The search covers 12 crystals of space group P3m1. Goal: a band gap of 3.23 eV, within 0.10 eV. Each candidate is run separately with B3LYP in the unnamed plane-wave code. Before these calculations, all structures had been relaxed with PBEsol.

Each candidate comes with a known mean atomic mass, as follows:

```
candidate,mean atomic mass (u)
Zn3CdS4,54.6
ZnGeO2,42.5
ZnHgO2,74.5
Zn2Cd2SeS3,66.3
ZnSnO2,54.0
MgZn3S4,43.6
YScGaN3,40.9
ScAl2InN4,33.7
YScInN3,48.5
YScAlN3,33.8
Zn3PbS4,66.4
GaAlN2,31.2
```

For crystals of space group P3m1, a higher mean atomic mass has mostly come with a smaller band gap in earlier results, and the choice uses this. First up: ZnGeO2. Result: 1.65 eV. To bring the value up, the next candidate has a lower mean atomic mass: GaAlN2 (31.2 u). It returns 4.51 eV. A straight line through the last two results puts the target at a mean atomic mass of about 36.3 u. Closest among those left is YScAlN3 (33.8 u), which gives 1.80 eV. Linear estimate from the last two results: a mean atomic mass near 32.4 u. Of the remaining candidates, ScAl2InN4, at 33.7 u, comes nearest. Result: 3.17 eV. This is the crystal that was looked for.